Picking one of the crystals of space group R-3c by its minimum direct gap

Our question: which of 8 crystals of space group R-3c has a minimum direct gap of 3.029 eV, within 0.100 eV? We calculate the minimum direct gap for one candidate at a time, with PBEsol in SIESTA 5.4.2. Before these calculations, each structure was relaxed with PBE. Each candidate's mean atomic mass is known in advance. The table gives it:

| candidate | mean atomic mass (u) |
|---|---|
| Y2O3 | 45 |
| Cs4PbCl6 | 87 |
| YAlO3 | 33 |
| Ca4HfO6 | 40 |
| Ba4HfO6 | 75 |
| Cs6Br4O | 103 |
| Sr4HfO6 | 57 |
| HfPb4O6 | 100 |

Among crystals of space group R-3c, a higher mean atomic mass mostly goes with a smaller minimum direct gap. This guides our choice. We begin with Cs6Br4O. Its calculated minimum direct gap is 1.882 eV. Since the value is too low, a crystal with a lower mean atomic mass is chosen next. This is Ba4HfO6, with 75 u, and it gives 3.086 eV. This crystal meets the target, 3.029 eV, and we stop after two runs.